In this section, 10 crystals of three elements were searched for one with a Young's modulus of 106 GPa to within 5 GPa. The runs were made one after another with PET-OMAD-S in UPET 0.3.1.

Values of the mean nearest-neighbour distance, known for each candidate from earlier work, are given in the table below.

| candidate | structure | mean nearest-neighbour distance (Å) |
|---|---|---|
| NbRuSi | half-Heusler | 2.5322 |
| Ba3PbF8 | Pm-3m | 2.6083 |
| MgHf2B6 | R-3m | 2.0204 |
| Sr2Mg5Pt5 | Amm2 | 2.7205 |
| Ta2Nb2C3 | R3m | 2.1841 |
| Al4SbAs3 | P-43m | 2.4974 |
| YPd2Sn | Heusler | 2.8968 |
| NaBiS2 | Cmmm | 2.8014 |
| TlSbTe2 | R-3m | 3.1310 |
| Sn2SbCl | P-6m2 | 3.0695 |

The selection was guided by earlier results for crystals of three elements, in which the Young's modulus was mostly lower where the mean nearest-neighbour distance was larger.

1. For Sr2Mg5Pt5, the first candidate, the Young's modulus was 88 GPa.
2. Too low a value led to Ba3PbF8, whose mean nearest-neighbour distance of 2.6083 Å was smaller. The calculation gave 51 GPa.
3. The result for Ba3PbF8 moved away from the target, against the rule of thumb, so the mean nearest-neighbour distance was not all that counted. The search went on. Since the result was too low, the search moved to NbRuSi, a crystal with a smaller mean nearest-neighbour distance of 2.5322 Å. Its value was 104 GPa.

This crystal was therefore the one sought, and the search ended after three runs.